**Searching crystals of space group Cm for a wanted value of band gap**

Using PBEsol in GPAW, we calculated the band gap of one candidate at a time, looking among 15 crystals of space group Cm for a value of 1.91 eV within 0.10 eV. The structures used here had first been relaxed with a different method, PBE.

The mean atomic mass of each candidate was already known and was listed in the table below.

| candidate | mean atomic mass (u) |
|---|---|
| ScInO3 | 41.55 |
| Si6Ge4SnC | 49.15 |
| Al3In3Sb4P2 | 81.20 |
| Ga7InAs3P5 | 61.41 |
| ScAl2In3N6 | 43.95 |
| Al2GaInN4 | 36.82 |
| Bi4Sb4Te3Se3 | 138.76 |
| Ga4In4As3P5 | 69.86 |
| GaIn3O6 | 51.02 |
| Al2Ga2As3P | 56.14 |
| Zn2Cd3S5 | 62.83 |
| ScAlO3 | 23.99 |
| ScGaN2 | 35.67 |
| ScGaO3 | 32.54 |
| ScAl4GaIn2N8 | 35.27 |

For crystals of space group Cm, earlier results indicated that a higher mean atomic mass mostly went with a smaller band gap. We used this to choose among the candidates. A first run was made for Ga7InAs3P5, giving 0.75 eV. The last value fell short of the target, so ScGaO3, with its lower mean atomic mass of 32.54 u, was calculated next, giving 2.68 eV. A straight line through the last two results put the target at a mean atomic mass of about 44.06 u. Of the remaining candidates, ScAl2In3N6 came nearest, at 43.95 u, and gave 1.07 eV. Treating the last two results as lying on a straight line suggested a mean atomic mass of about 38.00 u, so Al2GaInN4, with 36.82 u, was calculated next, yielding 1.54 eV. From the last two results, a linear estimate gave a mean atomic mass of about 31.21 u. Of those not yet calculated, ScAl4GaIn2N8 was nearest at 35.27 u. It gave 1.87 eV. The value was close enough to 1.91 eV, and the search stopped with this crystal.